This search looks through 13 crystals of space group I4/mcm for a band gap of 2.099 eV, within 0.300 eV. I ran HSE06@PBE calculations in GPAW 26.7.0 for one candidate after another. Before these calculations, I relaxed all structures with r2SCAN.

I list the candidates with their mean atomic mass, which was available before the search.

```
candidate,mean atomic mass (u)
SrHfO3,62.8
YTlTe2,137.1
YTlSe2,112.8
SrSnO3,50.9
KHF2,19.5
InAgS2,71.7
KPb2Br5,106.6
SrPbO3,68.6
GaTlTe2,132.3
InTlTe2,143.6
CsHF2,43.0
InAgI2,119.1
KSn2Cl5,56.7
```

For crystals of space group I4/mcm, earlier results show that a higher mean atomic mass mostly goes with a smaller band gap, and I choose the next candidate on that basis. My first calculation was for CsHF2. It gave 8.711 eV. Since the value exceeds the target, I took GaTlTe2, whose mean atomic mass is higher at 132.3 u. The result was 0.920 eV. A straight line through the last two results puts the target at a mean atomic mass of about 118.8 u. Of the remaining candidates, InAgI2 comes nearest (119.1 u), and it gave 1.274 eV. The result is below the target. Next came KPb2Br5, with a lower mean atomic mass of 106.6 u, which gave 3.835 eV. By a linear estimate from the last two results, the target corresponds to a mean atomic mass near 115.1 u. The closest candidate left is YTlSe2, at 112.8 u. It gave 1.891 eV. With this result inside the tolerance, I have found the crystal, after five runs.